# Choice of biaxial strain in the (001) plane for a target minimum direct gap in SrSe (rock salt)

The biaxial strain in the (001) plane at which the minimum direct gap of SrSe (rock salt) equals 2.507 eV, to within 0.010 eV, is found by calculations in FLEUR MaX-R8.1 with PBE. Before these calculations, the structures were relaxed with PBEsol. Only the following settings are available for calculation: -3.6, -2.4, -1.2 and 0 %.

At 0 %, the first run yields 2.734 eV. The first run, made at the end of the available range, gave too high a value. This leaves the settings on one side only. Of these, -2.4 % is next, and it yields 2.592 eV. Fitting a straight line to the last two runs gives roughly -3.8 %. The closest setting is -3.6 %, where the value is 2.510 eV. The result lies within the tolerance, and the search stops here, after three runs.